### A survey of crystals that contain tantalum for a target longitudinal speed of sound

To identify, among 14 crystals that contain tantalum, a crystal with a longitudinal speed of sound of 5.585 km/s to within 0.090 km/s, r2SCAN calculations in GPAW 26.7.0 are carried out for one candidate after another. From earlier work, the mean nearest-neighbour distance is available for each of the candidates, and is collected in the following table.

| candidate | structure | mean nearest-neighbour distance (Å) |
|---|---|---|
| TaP | I4_1md | 2.5279 |
| LiTaRu2 | Heusler | 2.6364 |
| TaIr3 | Cu3Au type | 2.7593 |
| HfTaB2 | P4/mmm | 2.3476 |
| TaTe4 | P4/mcc | 2.8873 |
| TaNb | CsCl type | 2.8634 |
| TaB | rock salt | 2.2939 |
| TaSi | Cmmm | 2.5876 |
| Ta3Fe | Fm-3m | 2.7484 |
| TaC | zinc blende | 2.0837 |
| Hf3TaC4 | Pm-3m | 2.2971 |
| HfTaIr6 | Fm-3m | 2.7735 |
| TaAs | NiAs type | 2.6223 |
| TaSe4 | P4/mcc | 2.5729 |

Earlier results for crystals that contain tantalum show that those with a larger mean nearest-neighbour distance mostly have a lower longitudinal speed of sound, and this guides the choice of candidate. Starting with TaSe4, one obtains a longitudinal speed of sound of 3.895 km/s. As the result falls short of the target, the next candidate should have a smaller mean nearest-neighbour distance. TaC, with 2.0837 Å, yields 5.594 km/s. This is the crystal that was sought, and the search ends after two runs.